So for Bi2Te3 (single layer), we're looking for the share of Te replaced by S where the ionisation energy comes out at 5.47 eV, within 0.04 eV. The runs are PBE, done in VASP 6.6.1. Runs are possible at 0, 50, 83.3 and 100 %. That's the full list.

Let's begin at 100 %. We get 6.46 eV. The first run used the extreme setting. Its value came out too high. That leaves one direction. We try 83.3 % and get 6.32 eV. Right direction, too small a step. Next is 50 %. Result: 5.56 eV. The value moved toward the target but stopped short. So we try 0 %, further along. It gives 5.45 eV. That is within the tolerance. We stop here.